Target: a band gap of 2.09 eV for Tl2SnCl6 (Fm-3m), within 0.01 eV, to be reached by adjusting the biaxial strain in the (001) plane. Runs use PBEsol in the unnamed code. Possible settings: -3.6, -2.4, -1.2 and 0 % only.

Starting at -3.6 %: 1.99 eV.

First run at an end of the range: too low. Remaining settings all lie on one side, and -2.4 % is next, with 2.09 eV. The search ends with this run, as the result lies within the tolerance.